We ask which of 10 crystals of three elements has a Debye temperature of 196.2 K, within 10.0 K. We compute the Debye temperature for one candidate at a time with PET-OMat-S in UPET. Earlier calculations give the volume per atom of each candidate, as listed below.

```
candidate         volume per atom (Å³)
Co3IrW2 (R-3m)                   12.92
CoNi4Si10 (I4/m)                 13.14
Mg4As2Te (P-6m2)                 30.44
Al2NiAg (C2/m)                   14.62
AlNi2Sb (Pmm2)                   14.87
V2SiGe (Pmc2_1)                  13.92
V6WN7 (R-3)                       9.02
NiPdSi2 (P2_1)                   13.02
ZrV2C3 (I4/mmm)                  10.49
Ru2MoSi6 (Immm)                  13.46
```

Previous results on crystals of three elements indicate that the Debye temperature is mostly lower where the volume per atom is larger. The search relies on this trend. The first candidate is ZrV2C3. Its Debye temperature comes out as 764.2 K. Since the value is above the target, we try Mg4As2Te, with a larger volume per atom of 30.44 Å³. This gives 193.9 K. With this result inside the tolerance, the search identifies this crystal and stops.